**Adjusting the density of PbO (Pbcm) by strain along [010] under uniaxial stress**

Using r2SCAN+rVV10 in VASP 6.6.1, we look for the strain along [010] under uniaxial stress at which PbO (Pbcm) reaches a density of 9.579 g/cm³, allowing a deviation of 0.009 g/cm³. The calculations can only be run at the following settings: -1, 0, +1 and +2 %.

The first run, at 0 %, gives 9.646 g/cm³. As stretching a crystal usually lowers its density, and the present value is too high, the search moves towards +1 %. With this setting we obtain 9.581 g/cm³. This result is close enough to the target of 9.579 g/cm³, and the search stops after two runs.